The question here is which of 11 crystals of space group Pm has an effective hole mass of 1.32 mₑ, within 0.05 mₑ. The effective hole mass was calculated with LDA in SIESTA 5.4.2, for one candidate at a time. For each candidate, the minimum direct gap is already known from earlier calculations, as listed below.

```
candidate    minimum direct gap (eV)
Ga2In6Se5S3                     0.47
AlGaIn2N4                       0.85
Zr2HfTiO8                       3.59
Sn4SeS7                         0.86
Zn5HgS6                         1.48
MgZn3Cd4O8                      0.33
Al8Te3Se3S2                     0.78
Zn5HgSe6                        0.66
Zn5HgTe6                        0.78
HfTiAs2Br2                      0.94
MgCdSn2O4                       1.15
```

Among crystals of space group Pm, a larger minimum direct gap mostly goes with a larger effective hole mass, according to earlier results. This guides which candidate to try next.

1. We started with MgZn3Cd4O8, which gives 0.27 mₑ.
2. The value lies below the target. A crystal with a larger minimum direct gap is therefore next: Zn5HgS6, whose minimum direct gap is 1.48 eV. It gives 0.38 mₑ.
3. This is below the target, so we turned to Zr2HfTiO8, whose minimum direct gap of 3.59 eV is larger. Its result is 2.40 mₑ.

The search did not yield a suitable crystal for the target of 1.32 mₑ. Based on the values obtained and the rule used to choose candidates, such a crystal should have a minimum direct gap between 1.48 eV and 3.59 eV. There is no untried candidate in this range. The nearest value was that of Zn5HgS6, 0.38 mₑ.